# Finding the biaxial strain in the (001) plane that gives SiGe (Pm) the right volume per atom

The aim here is to find the biaxial strain in the (001) plane at which the volume per atom of SiGe (Pm) reaches 21.978 Å³, within 0.050 Å³. Calculations with Tersoff in LAMMPS 22 Jul 2025 provide the answer. Because runs can only be performed at -1, 0, +1 and +2 %, the question comes down to choosing among these settings.

Starting at 0 %, the calculation returns 21.274 Å³. So far the result is too low. Physics offers a guide here: stretching a crystal usually gives it more volume. Following that hint, the next run uses +1 % and yields 21.605 Å³.

A linear estimate from the last two runs points to roughly +2.1 %, so the next run uses the nearest available setting, +2 %, and yields 21.944 Å³. The result sits close enough to the target to count as a hit, and the search finishes after three runs.